**Searching among crystals that contain mercury for a chosen elastic constant C44**

Suppose we need a crystal with an elastic constant C44 of 18.52 GPa, within 0.40 GPa, from a set of 9 crystals that contain mercury. Calculations with SevenNet-0 in SevenNet are done for one candidate after another. For each candidate the mean nearest-neighbour distance is already known from earlier calculations. These values are collected below.

| candidate | mean nearest-neighbour distance (Å) |
|---|---|
| Ba2Ca2Zn3HgO8 (P4/mmm) | 2.17 |
| ZnCrFeHg (P4mm) | 2.58 |
| Ag2HgGeSe4 (I-42m) | 2.53 |
| Hg2SnF6 (P-62m) | 2.16 |
| NaAuHg (P-6m2) | 2.99 |
| Cu7HgTe2S6 (P3m1) | 2.30 |
| Zn7HgTe2S6 (P3m1) | 2.41 |
| HgSe (zinc blende) | 2.72 |
| MgHgBi (half-Heusler) | 3.04 |

For crystals that contain mercury, a larger mean nearest-neighbour distance mostly goes with a lower elastic constant C44, as earlier results show. We use this to choose among the candidates.

Starting with Ag2HgGeSe4, we obtain 10.75 GPa. The value lies below the target, so the next candidate should have a smaller mean nearest-neighbour distance. We choose Cu7HgTe2S6 (2.30 Å) and obtain 9.70 GPa. Here the rule of thumb fails: Cu7HgTe2S6 lies further from the target, which shows that the mean nearest-neighbour distance is not the only factor. Being below the target, this points to a smaller mean nearest-neighbour distance, so we try Hg2SnF6 at 2.16 Å. It yields 20.09 GPa. A linear estimate from the last two results suggests a mean nearest-neighbour distance near 2.18 Å. The closest remaining candidate is Ba2Ca2Zn3HgO8, at 2.17 Å, which yields 18.62 GPa. For Ba2Ca2Zn3HgO8 we obtain 18.62 GPa, which meets the target. The search needed four runs.